The aim is to find the biaxial strain in the (0001) plane at which the static permittivity of MgZn4S5 (R3m) reaches 9.2, within 0.1. This is determined from PBE calculations in the unnamed plane-wave code. No runs can be made at settings other than -1.5, 0, +1.5 and +3 %.

At +3 %, the first calculation gives 9.6.

The first run used the setting at one end of the range. Its value was too high. Only settings on one side are left, so +1.5 % is next. It gives 9.2.

This is within the tolerance, and the search ends here.